## A search of crystals of space group Cm for a given band gap

The question to be answered is which of 13 crystals of space group Cm has a band gap of 0.5 eV, within 0.1 eV. The band gap is calculated for one candidate at a time with PBEsol in Quantum ESPRESSO 7.5. For each candidate, the formation energy has been calculated previously. These values are collected in the table.

| candidate | formation energy (eV/atom) |
|---|---|
| AlGaIn2Sb4 | −0.0793 |
| Sc3Al2BN6 | −1.3527 |
| Mg2HfGeO6 | −2.6263 |
| Co2NiAs2Cl2 | −0.1573 |
| B8P3N5 | −0.5433 |
| Ta2Nb2AsP3 | −0.9644 |
| Mg2ZnHgSe4 | −0.7994 |
| Al4GaBN6 | −1.1586 |
| Li2MgSiSe3S | −1.0037 |
| YSc3AlInN6 | −1.4729 |
| In3AsPN | 0.0144 |
| Al3InSbAs3 | −0.2928 |
| Si5GeC4 | 0.0029 |

Earlier results for crystals of space group Cm show that those with a higher formation energy mostly have a smaller band gap. This is used to guide the choice of the next candidate.

B8P3N5 is calculated first. The result is 1.0 eV. Since the result exceeds the target, the next candidate should have a higher formation energy. Al3InSbAs3 is chosen (−0.2928 eV/atom), and 0.8 eV is obtained. This is too high, so a crystal with a higher formation energy is taken next: Co2NiAs2Cl2, whose formation energy is −0.1573 eV/atom. It gives 0.0 eV. On the basis of the results obtained and the rule used to guide the search, the required crystal is expected to have a formation energy between −0.2928 eV/atom and −0.1573 eV/atom. None of the candidates not yet calculated falls within this interval. The closest value found is that of Al3InSbAs3, 0.8 eV, and the search is therefore ended after three runs.